Which of these 14 crystals of space group Pm-3m has a longitudinal speed of sound of 6.732 km/s, within 0.100 km/s? The longitudinal speed of sound is calculated with PBEsol in VASP, one candidate at a time. The table below lists the volume per atom of each candidate, as found in earlier calculations.

```
candidate  volume per atom (Å³)
La3AlP                     33.4
Rb3LiI4                    44.5
Ti3NbH8                     7.2
Mg3GaC                     16.7
CaPb3Te4                   33.1
Y3InO                      21.0
Ca3PbS4                    23.4
K3BrO                      27.7
CdSn3S4                    22.6
Y4Bi3As                    28.8
LuTi3H8                     7.7
Hf3VC4                     11.4
BaSr3F8                    16.8
Sc3TlN                     17.3
```

Earlier results for crystals of space group Pm-3m show that those with a larger volume per atom mostly have a lower longitudinal speed of sound. This helps decide which candidate to try next.

The search begins with Ca3PbS4, at 5.233 km/s. The result is below the target, so the next candidate should have a smaller volume per atom. Hf3VC4, with 11.4 Å³, comes out at 6.690 km/s. So this is the crystal we were looking for.